Which of the crystals of space group Pm that contain nitrogen has the wanted minimum direct gap

Here is how I searched 14 crystals of space group Pm that contain nitrogen for a minimum direct gap of 1.268 eV, within 0.100 eV. The runs used PBE in VASP 6.6.1, one candidate at a time.

Below is what earlier calculations give for the volume per atom of each candidate.

| candidate | volume per atom (Å³) |
|---|---|
| Y4Sc2AlInN8 | 12.949 |
| ScIn3N4 | 15.706 |
| Ge3Sn3N8 | 14.838 |
| HfGe2N4 | 14.061 |
| Sc2AlGaIn2N6 | 11.255 |
| Al3Ga3In2N8 | 12.348 |
| SiGe3SnPbN8 | 13.698 |
| YAlIn2N4 | 15.028 |
| Ga2InBN4 | 11.020 |
| ScGa3In4N8 | 14.255 |
| AlIn2AsN4 | 14.638 |
| Li2H2NCl | 10.577 |
| Al3BN4 | 9.438 |
| YScAlN3 | 11.774 |

Earlier results help here. For crystals of space group Pm that contain nitrogen, those with a larger volume per atom mostly show a smaller minimum direct gap. So the volume per atom guides the search.

Li2H2NCl came first, with a result of 2.966 eV. That is too high, so I picked a crystal with a larger volume per atom: SiGe3SnPbN8, at 13.698 Å³. It gave 0.651 eV. A straight line through the two latest results hits the target at a volume per atom of about 12.866 Å³. The best match left is Y4Sc2AlInN8, at 12.949 Å³, and it gave 0.682 eV. That falls short. A crystal with a smaller volume per atom should help, so I ran YScAlN3, whose volume per atom is 11.774 Å³. It gave 0.666 eV. The rule of thumb failed for YScAlN3. Its result moved away from the target, so volume per atom doesn't decide everything. The search went on. Since the value falls short of the target, a crystal with a smaller volume per atom is chosen next. This is Ga2InBN4, at 11.020 Å³, which gives 1.216 eV. This one fits, so I stopped here.